From a set of 11 crystals that contain tin, a crystal with a formation energy of -0.6703 eV/atom, allowing a deviation of 0.1000 eV/atom, is to be found. Each candidate is calculated individually in Quantum ESPRESSO 7.5 at the PBE level.

Earlier calculations provide the volume per atom for each candidate. These values are collected below.

| candidate | volume per atom (Å³) |
|---|---|
| CaSn2PbO6 (P4/mmm) | 13.72 |
| SnPbSeO2 (P4/mmm) | 18.95 |
| HfSnO4 (I4_1/a) | 11.63 |
| YSn3 (Cu3Au type) | 26.36 |
| Li2Ag2Sn2Sb3As (Fmm2) | 27.12 |
| Ba2NbSnO6 (Pmm2) | 14.99 |
| SnPb (rock salt) | 31.79 |
| Ba2Hf4SnPbO12 (Pmm2) | 14.79 |
| Hf2SiSnO8 (Pmm2) | 26.36 |
| Mg2Sn (antifluorite) | 26.30 |
| Mg4SiSnO8 (F-43m) | 10.74 |

For crystals that contain tin, it is known from earlier results that a larger volume per atom is mostly accompanied by a higher formation energy. This trend is used to select the next candidate.

The calculation of Ba2Hf4SnPbO12 is carried out first and gives -2.9438 eV/atom. The last result falls short of the target. A candidate with a larger volume per atom is therefore calculated: Li2Ag2Sn2Sb3As (27.12 Å³), which yields -0.1606 eV/atom. A linear estimate from the last two results places the target near a volume per atom of 24.86 Å³. The closest remaining candidate is Mg2Sn, at 26.30 Å³, which yields -0.1916 eV/atom. A smaller volume per atom is sought in the next candidate because the last result lies above the target. This leads to SnPbSeO2, with 18.95 Å³, which gives -0.7361 eV/atom. The target is thereby met within the tolerance, and this crystal is taken as the one looked for.